Which of 13 crystals of four elements has a band gap of 3.1 eV, within 0.2 eV, is determined with mBJ in VASP, the band gap being calculated for one candidate at a time. Prior to these calculations, the structures had been relaxed with PBE.

Known values of the mean atomic mass are given for all candidates in the following table.

```
candidate           mean atomic mass (u)
Ba3Ti2PbO9 (Amm2)                     57
Cs2NiPd2Se4 (Fmmm)                    95
HfSi2SnO8 (P-4)                       40
Li2NbBiO6 (R3)                        41
KZr2BiO6 (P4/mmm)                     53
Cs3KAg2Sb2 (Pm)                      112
Li2NbSbO6 (R3)                        32
Zn3HgSe2S2 (Cm)                       77
NaLiN2O6 (R-3)                        15
ZrHfSn2O6 (P4/mmm)                    60
Mg2SiCO6 (R32)                        18
SrCaSn2O6 (P4/mmm)                    46
LiMg6AlO8 (P4/mmm)                    19
```

Earlier results for crystals of four elements indicate that a higher mean atomic mass mostly comes with a smaller band gap, and the candidates are chosen with this in mind.

The first candidate is Zn3HgSe2S2, for which a band gap of 2.0 eV is obtained.

The result falls short of the target, and a candidate with a lower mean atomic mass is therefore chosen, namely ZrHfSn2O6 (60 u). It yields 2.6 eV.

With a straight line through the last two results, the target is placed at a mean atomic mass of about 46 u. Of the candidates left, SrCaSn2O6 is nearest, at 46 u, and the result is 3.0 eV.

The target is met by this crystal, so no further candidates are examined.